Calculations with PBE in GPAW are made for one candidate after another, to find which of 12 crystals that contain gold has a density of 6.64 g/cm³ within 0.20 g/cm³. The table below gives the known mean atomic mass of every candidate.

```
candidate      structure  mean atomic mass (u)
Au2Pb        cubic Laves                200.38
YCu4Au             F-43m                 90.01
CuAuSi4Sn4            C2                 84.77
Ga3Au3Bi2           Pmm2                152.25
GaTl3Au2            Fmm2                179.47
GaAuTe2           P4/nmm                130.47
CuAu3Sn2Sb2         P2/m                141.92
Ag2AuSb             P3m1                133.62
Fe2CoAu           P4/mmm                 91.90
CsNaAu2           P4/mmm                137.46
NaAuHg             P-6m2                140.18
Li3AuB4C4           P2/m                 25.76
```

Among crystals that contain gold, a higher mean atomic mass has in earlier results mostly gone with a higher density. The search makes use of this.

The first candidate is YCu4Au, whose density comes out as 9.78 g/cm³. The result exceeds the target, so the search turns to a lower mean atomic mass. With Li3AuB4C4, whose mean atomic mass is 25.76 u, the value is 4.93 g/cm³. As the value is below the target, CuAuSi4Sn4 is tried next, having a higher mean atomic mass (84.77 u). It yields 6.57 g/cm³. With the target at 6.64 g/cm³, this result is close enough, and the search concludes with this crystal.